### A target maximum zone-centre phonon frequency without LO shift among crystals of three elements

Task: pick out, from 12 crystals of three elements, one with a maximum zone-centre phonon frequency without LO shift of 353 cm⁻¹ (within 30 cm⁻¹). The maximum zone-centre phonon frequency without LO shift comes from PBEsol runs in the unnamed code, one crystal per run. From earlier calculations we have the mean nearest-neighbour distance of all candidates. The table lists them.

| candidate | mean nearest-neighbour distance (Å) |
|---|---|
| AlNi5As (P4/mmm) | 2.36 |
| InAuS2 (I-42d) | 2.48 |
| CrPb2O5 (C2/m) | 1.89 |
| TiNbCu (P4/nmm) | 2.66 |
| AgSi2P3 (Imm2) | 2.26 |
| LaIr3Pb2 (P6/mmm) | 2.82 |
| YTaN2 (P6_3/mmc) | 2.25 |
| Nb4Cu2O11 (C2/m) | 1.87 |
| CaCuBi (Pnma) | 2.84 |
| TaCu3Se4 (P-43m) | 2.43 |
| CuPtMo2 (P4mm) | 2.62 |
| Hf2Nb2C3 (I4/mmm) | 2.20 |

For crystals of three elements, earlier results link mean nearest-neighbour distance and maximum zone-centre phonon frequency without LO shift. Where the mean nearest-neighbour distance is larger, the maximum zone-centre phonon frequency without LO shift is mostly lower. That steers the search.

The first candidate is AgSi2P3. Its maximum zone-centre phonon frequency without LO shift comes out at 517 cm⁻¹. That is too high. So we pick a crystal with a larger mean nearest-neighbour distance: InAuS2, whose mean nearest-neighbour distance is 2.48 Å. It gives 305 cm⁻¹. A straight line through the last two results puts the target at a mean nearest-neighbour distance of about 2.43 Å. Of the candidates left, TaCu3Se4 comes nearest, at 2.43 Å, and it gave 279 cm⁻¹. This goes the wrong way. TaCu3Se4 breaks the rule of thumb, which shows that the mean nearest-neighbour distance alone does not decide. The search continues. A smaller mean nearest-neighbour distance should bring the value up. So we try AlNi5As, at 2.36 Å. The result is 339 cm⁻¹. That is the crystal we wanted. It took four runs.